Determination of the volume per atom at which Au (fcc) attains a specified pressure

The pressure of Au (fcc) is to be brought to 9 GPa, within 1 GPa, by adjusting the volume per atom. Each run is a revPBE+D3(BJ) calculation in VASP. Calculations are available at the following settings only: 15.844, 16.181, 16.518 and 17.53 Å³.

A first run at 16.518 Å³ gives 4 GPa.

The last value was too low, and a smaller volume means a higher pressure. Accordingly, 16.181 Å³ is tried next and yields 9 GPa. This falls within the tolerance of the target, so the search ends.